For Li2CdSiO4 (C2/m), the thickness of a film with (100) faces giving an ionisation energy of 2.74 eV within 0.01 eV is searched for, using PBEsol as implemented in VASP. The settings considered here are restricted to 4.8, 9.6, 14.4 and 19.2 Å.

The search is begun at 9.6 Å, where 2.97 eV is found.

This value is too high, and a single run does not show in which direction to proceed, so a second run is made at 14.4 Å. It gives 2.74 eV. This lies within the tolerance, and the search was concluded after two runs.